Screening crystals that contain silicon for a specified minimum direct gap

Find, among 11 crystals that contain silicon, one with a minimum direct gap of 0.9 eV within 0.2 eV. Each candidate is calculated in turn with B3LYP in VASP. The geometries come from an earlier relaxation with another method, PBE.

The table below lists the mean atomic mass of each candidate, known in advance.

```
candidate          mean atomic mass (u)
SiSnC2 (P6_3mc)                   42.70
ZrSiO4 (F-43m)                    30.55
Sc2Si2O7 (C2/m)                   23.46
HfTiSi2O8 (Immm)                  34.21
SiO2 (P4_12_12)                   20.03
Zr2TiSiO8 (I-4m2)                 32.20
SiSn (Pmma)                       73.40
LaTaSi2O8 (I-4m2)                 42.00
Y2Si2O7 (C2/m)                    31.45
HfSiO4 (P-4m2)                    45.10
TiSiO4 (P-6m2)                    23.32
```

Guide: in earlier results for crystals that contain silicon, the minimum direct gap is mostly smaller where the mean atomic mass is higher. We start with LaTaSi2O8: 4.9 eV. This is too high, so a crystal with a higher mean atomic mass comes next: SiSn, with a mean atomic mass of 73.40 u. It gives 0.4 eV. This is too low, so a crystal with a lower mean atomic mass comes next: HfSiO4, with a mean atomic mass of 45.10 u. It gives 4.2 eV. The results so far and the rule guiding the search place the mean atomic mass of the wanted crystal between 45.10 u and 73.40 u. No untried candidate lies in this range, so the search ends without a match. The closest result was that of SiSn, at 0.4 eV.